### Which strain along [111] under uniaxial stress gives Sn3Bi2 (Pn-3m) the wanted volume per atom

MACE-MPA-0 calculations in MACE 0.3.16 are used to find at which strain along [111] under uniaxial stress the volume per atom of Sn3Bi2 (Pn-3m) equals 39.347 Å³, within 0.010 Å³. The accessible settings are limited to 0, +1.5, +3 and +4.5 %, and no intermediate values can be run.

The search starts at 0 %, which gives 39.575 Å³. With the first run at the end of the available range and its result too high, all remaining candidates lie on one side. +1.5 % is tried next and gives 39.543 Å³. A run further on, at +3 %, follows because the last step went the right way but stopped short. It gives 39.459 Å³. Next, a linear estimate through the last two runs gives about +5.0 %, so the run is made at +4.5 %, the nearest available. It gives 39.343 Å³. This is within the tolerance of the target, and the search ends.